We search for the biaxial strain in the (100) plane that brings the mean nearest-neighbour distance of Y2Bi2Te3Se3 (Cm) to 2.9124 Å within 0.0020 Å, using r2SCAN+D3(BJ) in VASP. The setup permits calculations at -4.5, -3, -1.5 and 0 % and at no other settings.

The first run, at -3 %, gives 2.8994 Å. The current result is too low, and stretching a crystal usually moves its atoms apart. The search therefore tries 0 % next and obtains 2.9266 Å. From the last two runs, a linear estimate gives about -1.6 %. The closest setting is -1.5 %, and it gives 2.9129 Å. That result meets the tolerance, and the search ends after three runs.